Target: a strain normal to the plane of 2.514 % for ZnAl2O4 (spinel), within 0.300 %. Setting varied: biaxial strain in the (001) plane. Each run is calculated with PBEsol in GPAW 26.7.0. Only the settings -2.4, -1.2, +1.2 and +2.4 % are supported for runs.

At +1.2 %, the first run yields -1.298 %. The current value is too low. Since a crystal that is stretched in a plane usually gets thinner across it, the next run uses -1.2 %, which gives 1.305 %. From the last two runs, a linear estimate places the target at about -2.3 %. At -2.4 %, the nearest setting available, the result is 2.623 %. The target of 2.514 % is met within the tolerance after three runs.